The question is at which thickness of a film with (11-20) faces the mean nearest-neighbour distance of AlInAs2 (P3m1) reaches 2.4797 Å, within 0.0020 Å. Calculations with PET-MAD-S 1.6 in UPET answer it. Calculations can be performed at 4.1, 8.3, 12.4 and 16.6 Å and at no other setting.

At 4.1 Å, the first run gives 2.4501 Å. Step one took the extreme setting. The value came out too low. This leaves settings on a single side. 8.3 Å is chosen next. The result is 2.4802 Å. This value is within the tolerance around the target of 2.4797 Å. The search is complete after two runs.